Selecting from crystals with the Heusler structure by mean nearest-neighbour distance

There are 16 crystals with the Heusler structure to choose from. We want a mean nearest-neighbour distance of 2.5620 Å, with a tolerance of 0.0200 Å. The unnamed code computes one candidate at a time with r2SCAN. We already know the mean atomic mass of every candidate. The table lists these values.

```
candidate,mean atomic mass (u)
MgScAu2,115.8
TaAlCo2,81.4
TiFe2Si,46.9
LiCo2Si,38.2
LiIr2Si,104.9
Al2FeCo,42.2
Hf2AlCu,111.9
AgPd2Sn,109.9
NiPd2Sn,97.6
LiTiPt2,111.2
Ti2AlMo,54.7
Al2RhIr,87.3
NbNiMo2,85.9
LiGa2Ge,54.8
PtWGe2,131.0
LiNi2Ge,49.2
```

Earlier results for crystals with the Heusler structure show a pattern. Those with a higher mean atomic mass mostly have a larger mean nearest-neighbour distance. This guides the choice. The first candidate is LiTiPt2. Its mean nearest-neighbour distance comes out as 2.6489 Å. Too high. The next candidate needs a lower mean atomic mass. We take NiPd2Sn, at 97.6 u. The result is 2.6930 Å. NiPd2Sn breaks the rule of thumb. Its result moved away from the target. The mean atomic mass does not settle the matter alone. We keep searching. Since the result exceeds the target, the next candidate should have a lower mean atomic mass. TaAlCo2 is chosen (81.4 u), and 2.5639 Å is obtained. This matches the target of 2.5620 Å. The crystal sought is found after three runs.